For CaInSb (R3m), the share of Sb replaced by As is sought at which the volume per atom equals 29.46 Å³ to within 0.20 Å³. Each run uses PBEsol in the unnamed plane-wave code. Calculations are available only at 0, 25, 50, 75 and 100 %.

At 50 %, the first run yields 28.59 Å³.
The result is too low. With only one point the direction is unknown, so the next run is at 0 %, giving 30.47 Å³.
Drawing a straight line through the last two results gives about 27 % for the target. We use 25 %, the nearest available setting, and obtain 29.57 Å³.
This meets the target of 29.46 Å³ within the tolerance, and no further runs are needed.